For GeSn (P3m1), the biaxial strain in the (0001) plane giving a mean nearest-neighbour distance of 2.6124 Å within 0.0020 Å is sought through PET-OMAD-S calculations in UPET. We considered exclusively the values -2, -1, 0, +1 and +2 %.

A first calculation at 0 % returns 2.5949 Å. The value so far is too low. Since stretching a crystal usually moves its atoms apart, the next run uses +1 % and gives 2.6035 Å. The linear estimate from the last two runs is about +2.0 %. At +2 %, nearest to it, the result is 2.6133 Å. This value is within the tolerance, and the search stops here after three runs.

Below, the runs appear in the order in which they were made.

| strain (%) | mean nearest-neighbour distance (Å) |
|---|---|
| 0 | 2.5949 |
| 1 | 2.6035 |
| 2 | 2.6133 |